Adjustment of pressure to obtain a prescribed lattice parameter c for GeSn3C2 (P3m1)

For GeSn3C2 (P3m1), the pressure is varied until the lattice parameter c comes within 0.03 Å of 21.24 Å, with each setting calculated in the unnamed plane-wave code at the r2SCAN+rVV10 level. Only the settings 0, 2, 4 and 6 GPa are available for runs.

A first calculation at 6 GPa yields 20.98 Å.

Because pressure usually shortens the lattice parameters and the current value is too low, 2 GPa is chosen for the next run. It yields 21.22 Å. This is within the tolerance around the target of 21.24 Å, and the search is ended after two runs.